At which biaxial strain in the (0001) plane does the elastic constant C13 of InN (wurtzite) come to 81.17 GPa, within 0.90 GPa? This is answered with PBEsol in Quantum ESPRESSO 7.5. The available runs are limited to 0, +1.5, +3 and +4.5 %.

A first run is made at 0 %. The result is 88.98 GPa.

Too high a result at the end of the range leaves only one direction open. The first run gave such a result. The next run therefore uses +1.5 %. It yields 81.67 GPa. With this, the target is reached. Two runs were needed in total.